We search 10 crystals that contain nickel for one whose Debye temperature equals 383.6 K within 8.0 K. Each candidate in turn gets a calculation with PET-OMat-S in UPET. For each candidate, the mean nearest-neighbour distance is already known from earlier calculations:

```
candidate	structure	mean nearest-neighbour distance (Å)
ZrNiSi4	R-3m	2.3996
Ni3Pd3Sn2	Pmm2	2.6637
TiAl2Ni	Pmc2_1	2.6488
Fe3Ni5PdPt3	Pm	2.5342
Nb2CoNi	Pmmm	2.7024
Mn2Fe3Ni3	Pmm2	2.4768
NiRuSi4	R-3m	2.3816
TiNiW2Ge8	Pm	2.5810
NiAgIr2	P4/mmm	2.6920
Co2Ni3	Immm	2.4572
```

Earlier results for crystals that contain nickel show that those with a larger mean nearest-neighbour distance mostly have a lower Debye temperature, and this guides the choice of the next candidate.

1. The search starts with Mn2Fe3Ni3, whose Debye temperature comes out as 465.6 K.
2. Too high, so we pick a crystal with a larger mean nearest-neighbour distance, namely TiNiW2Ge8 at 2.5810 Å. It yields 357.1 K.
3. From a straight line through the last two results, the target corresponds to a mean nearest-neighbour distance of about 2.5556 Å. Of the crystals left, Fe3Ni5PdPt3 (2.5342 Å) fits best and returns 363.8 K.

The results collected so far and the rule behind the search point to a mean nearest-neighbour distance between 2.4768 Å and 2.5342 Å. The untried candidates do not reach into this window, so the search closes without a find. Of the crystals computed, Fe3Ni5PdPt3 comes closest, with 363.8 K.